The question is at which pressure the minimum direct gap of AlBN2 (P-62m) reaches 3.972 eV, within 0.020 eV. Calculations with HSE06@PBE in GPAW answer it. Before these calculations, all structures had been relaxed with rev-vdW-DF2. Runs are available only at 0, 1, 2 and 4 GPa.

At 4 GPa, the first run gives 3.578 eV. The starting setting was the most extreme one available. Its value fell short of the target. Settings on the far side do not exist, so the search moved the other way. With 1 GPa, the value is 3.844 eV.

The last two runs, joined by a straight line, point to about -0.4 GPa. The next run is at 0 GPa, the nearest setting. It gives 3.967 eV. The target is met at 0 GPa, with 3.967 eV.